A target density of states near the Fermi level among films that contain nickel

Calculations with PBEsol in Quantum ESPRESSO 7.5 are run on 10 films that contain nickel in turn. The aim is a density of states near the Fermi level of 0.438 states/eV per atom. The tolerance is 0.030 states/eV per atom.

Earlier calculations provide the starting data. The table lists the mean nearest-neighbour distance for each candidate.

| candidate | crystal structure | film | mean nearest-neighbour distance (Å) |
|---|---|---|---|
| TiNi2Si3(001) | – | 8 Å, Ti at the surface | 2.322 |
| Fe3Ni(111) | Cu3Au type | 4.0 Å | 2.464 |
| NiPdSi2(010) | Pmc2_1 | 17.5 Å | 2.325 |
| NiSi(100) | Pnma | 10.2 Å | 2.263 |
| HfNi(010) | – | 15 Å, Hf at the surface | 2.603 |
| CoNi2Pt2(010) | Imm2 | 7.2 Å | 2.431 |
| Ni3Sn4(110) | C2/m | 3.8 Å | 2.512 |
| CoNiSbAs(11-20) | P3m1 | 5.6 Å | 2.338 |
| Co2Ni(110) | I4/mmm | 6.9 Å | 2.377 |
| CoNi(001) | Pmmn | 12.8 Å | 2.387 |

In earlier results for films that contain nickel, the mean nearest-neighbour distance and the density of states near the Fermi level mostly rise together. Candidates with a larger mean nearest-neighbour distance are therefore expected to have a higher density of states near the Fermi level. This guides the choice. The first candidate is HfNi(010). Its density of states near the Fermi level comes out as 0.737 states/eV per atom. The result lies above the target. The search moves to a smaller mean nearest-neighbour distance. The next candidate is Ni3Sn4(110), with 2.512 Å. It yields 0.736 states/eV per atom. The target is lower than this result. The next choice is CoNi2Pt2(010), whose mean nearest-neighbour distance is smaller, at 2.431 Å. It gives 1.341 states/eV per atom. The result for CoNi2Pt2(010) moved away from the target, against the rule of thumb. So the mean nearest-neighbour distance is not all that counts. The search continues. Since the value is too high, the next crystal needs a smaller mean nearest-neighbour distance. NiSi(100) has a mean nearest-neighbour distance of 2.263 Å. Its calculated value is 0.431 states/eV per atom. Its result matches the target of 0.438 states/eV per atom within the tolerance. This crystal is the one sought.